Bulk modulus of crystals that contain silicon: search for a target value

Among 14 crystals that contain silicon, one with a bulk modulus of 239 GPa (tolerance 6 GPa) is sought. Each candidate is calculated in turn at the r2SCAN level in the unnamed plane-wave code. Values of volume per atom for each candidate, from earlier calculations, are listed below.

| candidate | volume per atom (Å³) |
|---|---|
| SiGe (R-3m) | 21.39 |
| MgSiO3 (R3c) | 8.36 |
| WMoSiGe3 (Cm) | 14.63 |
| Zn3Si2GeP6 (C2) | 19.19 |
| SiGe2Sn (P-4m2) | 24.77 |
| WSi2 (P6_422) | 13.34 |
| AlRu2Si (P4/mmm) | 12.71 |
| NiSi2 (I4/mmm) | 12.52 |
| ZrCo2Si2 (I4/mmm) | 13.28 |
| AuSi (NiAs type) | 17.91 |
| Si2Ge3C (I-4m2) | 18.00 |
| VMoSiGe3 (Cm) | 14.32 |
| MoSiC2 (P6_3mc) | 11.62 |
| MoSi2 (I4/mmm) | 13.36 |

Among crystals that contain silicon, a larger volume per atom has mostly been found together with a lower bulk modulus in earlier results. This trend is used to select candidates.

1. For WMoSiGe3, the first candidate, the calculated bulk modulus is 193 GPa.
2. Below target. Next is MoSiC2, with a smaller volume per atom (11.62 Å³). Result: 224 GPa.
3. Fitting a straight line to the last two points, the target corresponds to a volume per atom near 10.16 Å³. MgSiO3, at 8.36 Å³, is the nearest candidate left and yields 243 GPa.

The result matches the target, which identifies this crystal as the one sought and ends the search.